The exercise asked at which strain along a shortest lattice vector under uniaxial stress the electron affinity of Sn2SeS3 (single layer) reached 5.410 eV, within 0.020 eV. Calculations with r2SCAN in VASP were used to answer it. The available settings were 0, +1.5, +3 and +6 %, and no calculations were made between or beyond them.

A first run was made at 0 %. It gave 5.242 eV. With the first run at the end of the available range and its result too low, every remaining candidate lay on one side. We took +1.5 % next and obtained 5.290 eV. Drawing a straight line through the last two results, we estimated the target at about +5.2 %. We ran at +6 %, the nearest available setting, and obtained 5.564 eV. From the last two runs, a linear estimate put the target at about +3.5 %. The nearest setting we could use was +3 %. It gave 5.396 eV. The value was within the tolerance of the target, which ended the search.